Which of the crystals that contain magnesium has the wanted formation energy?

Which crystal has a formation energy of -2.85 eV/atom, within 0.10 eV/atom? There are 11 crystals that contain magnesium to choose from. We calculate the formation energy for one at a time, with PBEsol in VASP 6.6.1. We already know the mean nearest-neighbour distance of every candidate from earlier calculations. The values are as follows.

| candidate | structure | mean nearest-neighbour distance (Å) |
|---|---|---|
| MgTiZnSnO6 | R3 | 1.9574 |
| MgNiSb | half-Heusler | 2.6040 |
| KMg2BO3F2 | R32 | 1.7625 |
| Ca2MgAsN | P4/mmm | 2.4173 |
| Mg4TiSiO8 | P3m1 | 1.8208 |
| Mg2Zn4CdSnO8 | P1 | 2.0025 |
| MgZn7S8 | Pm | 2.3271 |
| Mg4N | Pm-3m | 2.3733 |
| MgGaInO4 | Imma | 2.0241 |
| Mg2ZnN2 | P-3m1 | 2.1207 |
| MgZnCd3O5 | Cm | 2.0367 |

What do earlier results tell us? For crystals that contain magnesium, the formation energy is mostly higher when the mean nearest-neighbour distance is larger. We pick candidates with this in mind.

Start with Mg2ZnN2. Its formation energy is -0.36 eV/atom.

We are too high. A crystal with a smaller mean nearest-neighbour distance should help. KMg2BO3F2 has 1.7625 Å and gives -2.80 eV/atom.

This crystal is the one we were looking for.